## Matching a set longitudinal speed of sound within a group of crystals of space group P4/mmm

The search looks among 13 crystals of space group P4/mmm for one with a longitudinal speed of sound of 6.2 km/s, within 0.2 km/s. Each candidate is calculated in turn with SevenNet-0 in SevenNet 0.13.0.

For each candidate, the volume per atom was calculated earlier. These values appear below.

| candidate | volume per atom (Å³) |
|---|---|
| Sr2ZrRuO6 | 13.8 |
| ScAlN2 | 10.1 |
| SrHf2SnO6 | 14.2 |
| BaHf2SnO6 | 14.5 |
| Ba2TiPbO6 | 14.8 |
| MnIr | 13.0 |
| Ca6GeSnO2 | 22.0 |
| Ba2SrHf3O9 | 14.6 |
| NbW3 | 16.6 |
| BaSrRu2O6 | 13.0 |
| CaZrAl2O6 | 10.1 |
| KSrTi2O6 | 12.3 |
| TaNbCo6 | 12.1 |

For crystals of space group P4/mmm, earlier results link a larger volume per atom with a lower longitudinal speed of sound in most cases. The choice of the next candidate followed this rule. Ba2TiPbO6 is calculated first. Its longitudinal speed of sound comes out as 5.6 km/s. The result is below the target. So the next candidate has a smaller volume per atom: Sr2ZrRuO6, at 13.8 Å³. It gives 6.6 km/s. By a linear estimate, the target lies at a volume per atom of about 14.2 Å³. The nearest candidate left is SrHf2SnO6 (14.2 Å³). It gives 6.0 km/s. The crystal meets the condition. The search took three runs.